Which of 12 crystals of space group Pm has a minimum direct gap of 1.819 eV, within 0.090 eV? We calculate the minimum direct gap with PBEsol+D3(BJ) in GPAW 26.7.0, one candidate at a time. Before these calculations, the crystal structures were relaxed with PBE.

For every candidate, we already know the mean atomic mass, listed here:

| candidate | mean atomic mass (u) |
|---|---|
| GaAl3As4 | 56 |
| Mg3Zn5Se7S | 62 |
| MgZn2CdS4 | 49 |
| ZnAl6SiN8 | 23 |
| CaZnCd2O4 | 49 |
| Al4Sb2AsP | 57 |
| AlGa2BN4 | 29 |
| Al7InN8 | 26 |
| MgZn7O8 | 38 |
| GaIn3P4 | 67 |
| Zn8Te3Se3S2 | 75 |
| ZnAl6SnN8 | 29 |

The choice follows a trend from earlier results for crystals of space group Pm: those with a higher mean atomic mass mostly have a smaller minimum direct gap.

A first calculation for AlGa2BN4 yields 2.768 eV. This is too high, so the next candidate has a higher mean atomic mass: MgZn2CdS4, with 49 u. It gives 1.764 eV. That matches the target of 1.819 eV, and the search stops after two runs.